### The share of Zn replaced by Ga at which Li4Zn4As3P (P-43m) reaches a given lattice parameter a

For Li4Zn4As3P (P-43m), the question is which share of Zn replaced by Ga brings the lattice parameter a to 5.9247 Å, within 0.0003 Å. Runs with MACE-MPA-0 in MACE settle it. We are restricted to the settings 0, 6.25, 12.5 and 25 %, since these are the only ones for which calculations can be run.

The first run, at 25 %, gives 5.9412 Å. The first run used a setting at one end of the available range, and its value came out too high. Only the settings on one side of it therefore remain, and the next is 6.25 %, which gives 5.9253 Å. Continuing in the same direction to 0 %, since the last step fell short, we find 5.9246 Å. That is within the tolerance, and the search stops here.

All runs discussed so far are collected in the following table, in the order in which they were carried out.

\begin{tabular}{lr}
\hline
share replaced (\%) & a (Å) \\
\hline
25 & 5.9412 \\
6.25 & 5.9253 \\
0 & 5.9246 \\
\hline
\end{tabular}